Among 12 crystals that contain nickel, a crystal with a mean nearest-neighbour distance of 2.31 Å (tolerance 0.01 Å) is sought. Candidates are calculated one after the other with PBEsol using VASP.

Each candidate is listed with its mean atomic mass, which is known beforehand.

```
candidate       structure  mean atomic mass (u)
Nb4Co4NiRu         P4/mmm                    77
Ni6Pd2Si7Ge            Pm                    52
Co3Ni2IrRu2          Pmmm                    86
V2Ni         antifluorite                    54
Fe2Co2NiPt           Amm2                    81
Ni2Pt3Ru             C2/m                   134
LaNi2PbS6           Fm-3m                    66
In2CoNiBi2            R3m                   128
Al4NiCuW2          P4/mmm                    75
Fe5Ni4Pt           P4/mmm                    71
MnNi9Pt2            P-3m1                    81
LaCoNi4              Cmmm                    72
```

Earlier results for crystals that contain nickel show that a higher mean atomic mass mostly goes with a larger mean nearest-neighbour distance. This is used to guide the choice of candidates. The first candidate is Ni2Pt3Ru, and its mean nearest-neighbour distance comes out as 2.62 Å. Since the result is too high, a lower mean atomic mass is required. The candidate LaNi2PbS6 (66 u) gives 2.43 Å. The value exceeds the target. Next, Ni6Pd2Si7Ge is chosen for its lower mean atomic mass (52 u), and 2.31 Å is obtained. The search is ended here, since this crystal is the one sought. It was found after three runs.